Among 8 crystals that contain bismuth, a crystal with a formation energy of −2.12 eV/atom, within 0.08 eV/atom, was sought. Candidates were calculated one after another using SevenNet-l3i5 in SevenNet.

Values of mean nearest-neighbour distance for each candidate, taken from earlier calculations, were as follows.

| candidate | structure | mean nearest-neighbour distance (Å) |
|---|---|---|
| Ba2Bi2O5 | P2_1/c | 2.245 |
| AlBiO3 | I4/mcm | 2.029 |
| AuBi2 | P6/mmm | 3.205 |
| AlCo2Ag2Bi | P3m1 | 2.531 |
| Na2Pb6BiSbO12 | R-3 | 2.210 |
| InBiSO2 | I4mm | 2.398 |
| TlPd6BBi | P-6 | 2.513 |
| InPb2BiO6 | Fm-3m | 2.289 |

Among crystals that contain bismuth, a larger mean nearest-neighbour distance had mostly gone with a higher formation energy in earlier results, and the choice was guided by this.

The first candidate was Na2Pb6BiSbO12, with a formation energy of −1.19 eV/atom.

Being too high, the value called for a crystal with a smaller mean nearest-neighbour distance. AlBiO3, at 2.029 Å, was chosen and gave −2.06 eV/atom.

This crystal was within the tolerance of the target, and the search ended after two runs.